AlN (wurtzite): reaching a set volume per atom by adjusting share of Al replaced by In

The aim of this search is the share of Al replaced by In that brings the volume per atom of AlN (wurtzite) to 14.46 Å³ within 0.30 Å³. All runs use PBEsol in the unnamed code. Runs are possible only at 0, 16.7, 66.7, 83.3 and 100 %, so the answer has to come from these settings.

My first calculation was at 66.7 %. The result is 13.55 Å³. The result lies below the target. To find out which way to go, I added a run at 83.3 %, with a result of 14.50 Å³. This is within the tolerance, so I stopped the search after two runs. An interpolation between the runs places the setting for exactly 14.46 Å³ near 82.6 %.